Among 16 crystals that contain indium, one with a band gap of 1.442 eV (within 0.060 eV) is sought. Candidates are calculated one after the other with PBEsol in Quantum ESPRESSO.

Earlier calculations provide mean nearest-neighbour distance for all candidates, as summarised below.

| candidate | mean nearest-neighbour distance (Å) |
|---|---|
| GaIn2Cu3Se6 (P-4m2) | 2.4270 |
| AlGaIn3As3P2 (Cm) | 2.4669 |
| AlGa2InP4 (P-4m2) | 2.3869 |
| Y2Sc5InN8 (Cmmm) | 2.2628 |
| GaInO3 (R3m) | 1.9893 |
| Ti3InN (Pm-3m) | 2.2461 |
| AlIn2N3 (I-4m2) | 2.0346 |
| Sc2GaInCd2C4 (I-42m) | 2.3105 |
| InCd2Ag (F-43m) | 2.9918 |
| In5Sb4N (R3m) | 2.6179 |
| Sc2GaInS6 (P-6m2) | 2.4819 |
| GaIn3C6N12 (R3) | 1.3978 |
| NbInPt (half-Heusler) | 2.6814 |
| Al3InP4 (P-4m2) | 2.3916 |
| In7P6N (Imm2) | 2.4322 |
| InNi2Au2Pd2Ge (P3m1) | 2.5807 |

The choice was guided by a trend seen in earlier results for crystals that contain indium: a larger mean nearest-neighbour distance mostly comes with a smaller band gap.

The first candidate is Sc2GaInS6, for which a band gap of 0.168 eV is obtained.

As the result is below the target, GaInO3 was chosen next for its smaller mean nearest-neighbour distance (1.9893 Å). This gives 1.408 eV.

This crystal is thus the one that was sought, found after two runs.